### ScN (rock salt): biaxial strain in the (001) plane required for a target mean nearest-neighbour distance

For ScN (rock salt), the biaxial strain in the (001) plane giving a mean nearest-neighbour distance of 2.2463 Å within 0.0030 Å is sought by calculation (PBE, GPAW). Settings that can be run are limited to -2.25, -1.5, -0.75 and 0 %.

Starting at -1.5 %, the result is 2.2193 Å.
The value is too low. Stretching a crystal usually moves its atoms apart, so the search moves to -0.75 %, which gives 2.2362 Å.
From a linear estimate through the last two points, the target lies at about -0.30 %. The nearest setting available is 0 %, which gives 2.2531 Å.
The target 2.2463 Å falls between the results of the neighbouring settings -0.75 % and 0 %. Neither is within tolerance. Best available: 0 %, 2.2531 Å. By linear interpolation the target would be reached near -0.30 %.